The minimum direct gap of Pb4TeSeS2 (P2/m) should come to 0.55 eV (tolerance 0.01 eV). The biaxial strain in the (001) plane is varied, and each setting is calculated with HSE06 in PySCF. The crystal structures were relaxed beforehand with PBE. We can set up runs at -1.5, -1, -0.5 and 0 % and at no other setting.

First run at 0 %: 0.61 eV. First run used the outermost setting, and the value was too high. That leaves settings on one side only. Next: -1 %, which gives 0.52 eV. Straight-line estimate: -0.67 %. The run at -0.5 %, nearest to it, yields 0.57 eV. Search ends without a match. -1 % and -0.5 % are adjacent settings, and 0.55 eV falls between their results. Neither is within the tolerance. The nearer one is -0.5 %, with 0.57 eV. Linear interpolation puts the target at about -0.70 %.